Finding a crystal with a target minimum direct gap among crystals that contain chlorine

To find a minimum direct gap of 2.14 eV, within 0.04 eV, among 8 crystals that contain chlorine, I ran PW91 calculations in GPAW for one candidate after another. These values refer to structures relaxed beforehand with PBE+D3(BJ).

For guidance, the table gives the known mean atomic mass of every candidate.

| candidate | structure | mean atomic mass (u) |
|---|---|---|
| YTeCl | P6_3mc | 84 |
| YTaCl8 | P2 | 55 |
| LaTaCl8 | P2 | 60 |
| ScTaCl8 | P2 | 51 |
| BiTeCl | P6_3mc | 124 |
| TaInCl8 | P2 | 58 |
| LuTaCl8 | P2 | 64 |
| InTeCl | P6_3mc | 93 |

Among crystals that contain chlorine, a higher mean atomic mass has generally gone together with a smaller minimum direct gap in earlier results. The selection here is guided accordingly.

Starting with YTaCl8, the result is 2.03 eV. That is too low, so the next candidate should have a lower mean atomic mass: ScTaCl8, at 51 u. It gave 2.10 eV. That matches the target of 2.14 eV, so this crystal is the one looked for.